Picking out one of the films that contain aluminium by its ionisation energy

We are looking for a crystal among 13 films that contain aluminium whose ionisation energy is 7.279 eV to within 0.090 eV. The ionisation energy is calculated for one candidate after another, using rSCAN in GPAW 26.7.0. The structures themselves come from an earlier relaxation with PBEsol, not from the method used for the properties. The following table gives, for each candidate, the band gap found in earlier calculations.

| candidate | crystal structure | film | band gap (eV) |
|---|---|---|---|
| AlGa3SbAs3(010) | Cm | 8.2 Å | 1.152 |
| AlP(110) | zinc blende | 7.7 Å | 1.720 |
| GaAlN2(11-20) | R-3m | 8.8 Å | 0.741 |
| LiAlO2(001) | P4_12_12 | 9.4 Å | 4.487 |
| AlGaInP3(11-20) | P3m1 | 7.9 Å | 1.614 |
| AlGa2AsP2(11-20) | P3m1 | 7.8 Å | 1.458 |
| AlWN2(11-20) | P3m1 | 5.9 Å | 0.450 |
| Al2O3(100) | C2/m | 11.5 Å | 5.143 |
| Al2GaAsP2(010) | Imm2 | 17.6 Å | 1.256 |
| Al4AsP3(010) | Cm | 9.8 Å | 1.224 |
| AlGaO3(100) | C2/m | 11.7 Å | 3.872 |
| GaAlP2(100) | Pmn2_1 | 3.8 Å | 2.389 |
| AlGa2As3(100) | Imm2 | 10.1 Å | 1.044 |

A useful guide here comes from earlier results for films that contain aluminium. In these, a larger band gap is mostly found together with a higher ionisation energy, and we chose candidates accordingly.

The calculation for Al2GaAsP2(010), the first candidate, gives 5.617 eV. We need to bring the value up, so the next crystal should have a larger band gap. We pick LiAlO2(001) (4.487 eV) and get 6.685 eV. The result is below the target. Following the rule of thumb, we turn to a larger band gap and try Al2O3(100) (5.143 eV), which gives 7.344 eV. That matches the target of 7.279 eV, and so this crystal is the one sought. The search took three runs in total.